## Finding the right strain along [001] under uniaxial stress for the mean nearest-neighbour distance of Nb2CN (P4/nmm)

We looked for the strain along [001] under uniaxial stress that brings the mean nearest-neighbour distance of Nb2CN (P4/nmm) to 2.142 Å, with a tolerance of 0.002 Å, using PET-OMAD-S in UPET 0.3.1. The runs were limited to -2.4, -1.6, -0.8 and 0 %, so no other settings were available to us.

We started at 0 % and got 2.176 Å.

Since stretching a crystal usually moves its atoms apart and our value was too high, it made sense to try -1.6 % next. That run gave 2.155 Å.

A linear estimate based on the last two runs gives about -2.59 %. We ran -2.4 %, as close to that as possible, and obtained 2.143 Å.

That is within the tolerance, so the search stops here.